The task was to set the pressure so that GaFe2 (P6/mmm) had a lattice parameter b of 6.971 Å, within 0.007 Å. Calculations with PBEsol in VASP answered it. The answer had to come from runs at 0, 3, 6, 9 and 12 GPa. Those were the only settings allowed.

At 0 GPa, the first run gave 7.009 Å. We had a value that was too high. The physics was clear: pressure usually shortens the lattice parameters. So 3 GPa came next. Its result was 6.969 Å. That fell within the tolerance. No further run was needed. An interpolation between the runs placed exactly 6.971 Å at about 2.85 GPa.